We have 8 crystals of space group R-3m and want one with an electronic permittivity of 4.52, give or take 0.08. The electronic permittivity is obtained from PBE calculations in VASP 6.6.1, for one candidate after another.

The band gap of each candidate is known from earlier calculations and is listed below.

```json
[
  {"candidate": "CsKBr2", "band gap (eV)": 4.2},
  {"candidate": "HfSi5N8", "band gap (eV)": 1.9},
  {"candidate": "NaSbF4", "band gap (eV)": 3.7},
  {"candidate": "NaYO2", "band gap (eV)": 4.3},
  {"candidate": "NaBiF4", "band gap (eV)": 4.5},
  {"candidate": "LiHF2", "band gap (eV)": 8.1},
  {"candidate": "NaAsF4", "band gap (eV)": 3.9},
  {"candidate": "SrMgI4", "band gap (eV)": 1.8}
]
```

We choose with a rule drawn from earlier results for crystals of space group R-3m: a larger band gap mostly means a lower electronic permittivity.

Our first choice is NaSbF4. Its electronic permittivity is 2.92.

The value is below the target, so we turn to a crystal with a smaller band gap. For SrMgI4, at 1.8 eV, the result is 4.49.

So this crystal is the answer, matching 4.52 closely enough.